Adjusting the biaxial strain in the (001) plane to set the density of AlIn2N3 (Cmc2_1)

Calculations at the SevenNet-0 level in SevenNet were used to locate the biaxial strain in the (001) plane at which AlIn2N3 (Cmc2_1) attains a density of 5.68 g/cm³, to within 0.01 g/cm³. Runs can be carried out only at 0, +1, +2 and +3 %, with no intermediate settings.

A first calculation at 0 % gives a value of 5.88 g/cm³. So far the value is too high. It is known that stretching a crystal usually lowers its density, and the search therefore continues with +1 %, for which we obtain 5.81 g/cm³. According to a linear estimate from the last two runs, the target is reached at about +2.9 %. At +3 %, the closest available setting, we find 5.68 g/cm³. This value is within the tolerance, so the search ends after three runs.